**Screening crystals of two elements by transverse speed of sound**

Among 12 crystals of two elements, the aim is one with a transverse speed of sound of 3.87 km/s, within 0.08 km/s. Candidates are calculated one after another with MACE-MPA-0 in MACE.

Each candidate's mean atomic mass is known beforehand and listed here.

| candidate | structure | mean atomic mass (u) |
|---|---|---|
| TiRh3 | Cu3Au type | 89.1 |
| Si3Sn5 | P-43m | 84.7 |
| BaS | rock salt | 84.7 |
| Zn3Au | P-6m2 | 98.3 |
| Fe3Pt2 | C2/m | 111.5 |
| ScNi3 | Cu3Au type | 55.3 |
| Co3Pt | Cu3Au type | 93.0 |
| BAs | zinc blende | 42.9 |
| MnCo | CsCl type | 56.9 |
| ScSe | rock salt | 62.0 |
| Cu2Ag3 | P4/nmm | 90.1 |
| RuGe | CsCl type | 86.8 |

For crystals of two elements, earlier results show a lower transverse speed of sound mostly in those with a higher mean atomic mass. The search follows this. I started with MnCo. Its transverse speed of sound comes out as 3.64 km/s. The result is below the target, so I took ScNi3, with a lower mean atomic mass of 55.3 u. It gives 3.16 km/s. Against the rule of thumb, ScNi3 moved the value away from the target. The mean atomic mass evidently does not decide alone. I continued from there. Since the value is too low, the next choice is BAs, whose mean atomic mass is lower at 42.9 u. The result is 3.92 km/s. This is the crystal in question. The search is finished after three runs.